### Searching crystals that contain titanium for a chosen formation energy

Among 11 crystals that contain titanium, we looked for one with a formation energy of −1.7911 eV/atom, allowing 0.0900 eV/atom, and evaluated the candidates one by one with r2SCAN+rVV10 in the unnamed plane-wave code. The table gives the known mean atomic mass of every candidate.

| candidate | structure | mean atomic mass (u) |
|---|---|---|
| Ti2NiW | P4/mmm | 84.6 |
| TiZn4SiO8 | F-43m | 33.2 |
| ZrHf2TiS8 | P2/m | 62.7 |
| Ti5Ir3 | P4/mmm | 102.0 |
| Sr2TiFeO6 | P4/mmm | 37.5 |
| TiAlCuPt | F-43m | 83.4 |
| Sr2TiSnO6 | Fm-3m | 43.8 |
| Zr2TiTe6 | C2/m | 110.7 |
| Cs2TiBr3Cl3 | R3m | 73.3 |
| SrTiO3 | cubic perovskite | 36.7 |
| Ti4Te3Se3S2 | P3m1 | 72.9 |

Among crystals that contain titanium, a higher mean atomic mass has mostly gone with a higher formation energy in earlier results, and this guides which candidate to try.

A first calculation for Zr2TiTe6 yields a formation energy of −0.9737 eV/atom. Too high, so a lower mean atomic mass was needed next. Ti2NiW, with a mean atomic mass of 84.6 u, yields −0.1873 eV/atom. With Ti2NiW the value moved the wrong way, so the mean atomic mass is not the only factor at work, and we carried on with the remaining candidates. Since the result is too high, we chose Sr2TiFeO6, whose mean atomic mass is lower at 37.5 u, and obtained −2.9341 eV/atom. A linear estimate from the last two results points to a mean atomic mass of about 57.1 u. Among those left, ZrHf2TiS8 (62.7 u) is closest, with a result of −1.7980 eV/atom. The target, −1.7911 eV/atom, is thus matched within the tolerance, and the search ends with this crystal after four runs.